We search for the pressure that brings the lattice parameter a of AlGaIn2O6 (P-6m2) to 3.281 Å. The tolerance is 0.003 Å. All runs use PBE in VASP. The runs are limited to 0, 3, 6 and 9 GPa.

First run: at 0 GPa, the value is 3.329 Å.

The current value is too high. The next setting follows from physics, because pressure usually shortens the lattice parameters. We choose 6 GPa. It yields 3.294 Å.

By a linear estimate, the target lies at about 8.2 GPa. The next run is at 9 GPa, the nearest available setting. It yields 3.279 Å.

This result meets the target. The search stops after three runs.

All runs described above are listed here in order.

| pressure (GPa) | a (Å) |
|---|---|
| 0 | 3.329 |
| 6 | 3.294 |
| 9 | 3.279 |